Zn2SiSnO6 (R3) and biaxial strain in the (11-20) plane: a step-by-step search for a wanted volume per atom

In this example we want to find the biaxial strain in the (11-20) plane at which the volume per atom of Zn2SiSnO6 (R3) comes to 10.282 Å³, within 0.020 Å³. We answer this with calculations using CHGNet 0.3.0+D3(BJ) in the chgnet package. Only 0, +1.2, +2.4 and +3.6 % are available as settings for the runs, and any answer must be chosen from among them.

At 0 %, the starting point of the search, the result is 10.040 Å³.

Since the result so far is too low and since stretching a crystal usually gives it more volume, the sensible next step is +2.4 %. Running it gives 10.277 Å³.

The result lies within the tolerance, which means the search is finished. Reaching 10.282 Å³ took two runs.